**Finding a crystal with a chosen surface energy among films with (001) faces that contain tin**

Among 15 films with (001) faces that contain tin, we want one whose surface energy comes to 1.22 J/m², within 0.03 J/m². The calculations use PBEsol in VASP 6.6.1, one candidate at a time.

The table below lists the mean nearest-neighbour distance for each candidate, taken from earlier calculations.

| candidate | crystal structure | film | mean nearest-neighbour distance (Å) |
|---|---|---|---|
| Ni3Ag2Sn2(001) | C2/m | 10.0 Å | 2.5068 |
| GeSnO4(001) | P2_1/c | 10.2 Å | 1.8797 |
| PtSn4(001) | Ccce | 6.4 Å | 2.6393 |
| ZnSn2O5(001) | Cmcm | 5.1 Å | 1.9667 |
| Ni2AuSn(001) | Cmcm | 6.5 Å | 2.5825 |
| MnCu2Sn(001) | Cmcm | 8.6 Å | 2.6109 |
| CuAuSn(001) | I4/mmm | 19.2 Å | 2.6949 |
| Ni3Sn2Bi2(001) | C2/m | 15.7 Å | 2.5984 |
| Ti3Sn2Sb2(001) | C2/m | 5.4 Å | 2.7407 |
| NiAuSn(001) | I4/mmm | 18.8 Å | 2.6557 |
| Ni3Sn4(001) | C2/m | 15.0 Å | 2.5476 |
| ZnSnSb2(001) | P-4m2 | 4.7 Å | 2.8806 |
| Cu2AuSn(001) | Cmcm | 6.6 Å | 2.6782 |
| PdSn(001) | Pnma | 9.4 Å | 2.6574 |
| Na2CdSnS4(001) | I-42m | 6.6 Å | 2.5288 |

Here is a helpful pattern from earlier results: among films with (001) faces that contain tin, the surface energy mostly falls as the mean nearest-neighbour distance rises. So we let the mean nearest-neighbour distance guide our choice.

We begin with GeSnO4(001), and the result is 1.46 J/m². Too high. So we look for a larger mean nearest-neighbour distance and choose ZnSn2O5(001), at 1.9667 Å. Its result is 1.88 J/m². The value for ZnSn2O5(001) went the wrong way, even though its mean nearest-neighbour distance suggested otherwise. So the mean nearest-neighbour distance is not all that counts, and we continue. To bring the value down, we go to a crystal with a larger mean nearest-neighbour distance: Na2CdSnS4(001), at 2.5288 Å. This gives 0.67 J/m². The value is below the target. We move to a smaller mean nearest-neighbour distance and pick Ni3Ag2Sn2(001), with 2.5068 Å, which gives 1.23 J/m². That is the crystal we wanted. The search ends here.